The question addressed here is at which strain along [001] under uniaxial stress the transverse strain of LaB6 (Pm-3m) comes to -0.05 %, allowing a deviation of 0.01 %. Calculations with PET-OMat-S, run in UPET 0.3.1, are used to answer it. The settings available for runs are -1.5, -0.75, +0.75 and +1.5 %, and each run uses exactly one of them.

The initial run is made at -1.5 % and gives 0.08 %.

The result up to here was too high. Given that a crystal that is stretched in one direction usually shrinks across it, the appropriate next setting was +0.75 %, and it gave -0.05 %.

As this lies within the tolerance of the target, the search ended at this point.